At which pressure does the volume per atom of SiGe2 (Imm2) come to 21.6 Å³, within 0.1 Å³? This question is answered here with PBE calculations in GPAW. Only the settings 0, 2, 4 and 8 GPa were available for the runs.

A first run was made at 0 GPa and gave 22.7 Å³. It is known that pressure lowers the volume per atom. As the current value was too high, this pointed towards 4 GPa, and that run returned 21.6 Å³. As this falls within the allowed deviation from 21.6 Å³, the search stopped here, having taken two runs in total.